**Finding the biaxial strain in the (100) plane at which ScAl3O6 (Cm) reaches a target mean nearest-neighbour distance**

To answer at which biaxial strain in the (100) plane the mean nearest-neighbour distance of ScAl3O6 (Cm) reaches 1.7914 Å within 0.0010 Å, runs with rigid-ion Morse in LAMMPS are carried out. Only the settings 0, +1.2, +2.4 and +3.6 % were available for the runs.

Starting at 0 %, the calculation gives 1.7787 Å.

It is known that stretching a crystal usually moves its atoms apart. With the present value too low, the next run therefore uses +2.4 %, which yields 1.7908 Å. With this value inside the tolerance, the search is complete after two runs.